**Target Debye temperature of BAs (zinc blende) and the corresponding share of As replaced by N**

At what share of As replaced by N does BAs (zinc blende) have a Debye temperature of 1924.27 K, within 60.00 K? This is determined by calculation, using LDA in CP2K. The settings that can be calculated are 0, 25, 50, 75 and 100 %. Values in between cannot be run.

We began at 0 %, which gives 693.08 K.
Because the first setting was at the edge of the range and its value was too low, the remaining settings all lie in one direction. 25 % follows and returns 803.53 K.
That was in the right direction but short of the target. Going further, to 75 %, gives 1265.11 K.
The change was in the right direction but insufficient, so we went on to 100 %, which gives 1935.07 K.
That is close enough to the target, and the search stops at this point.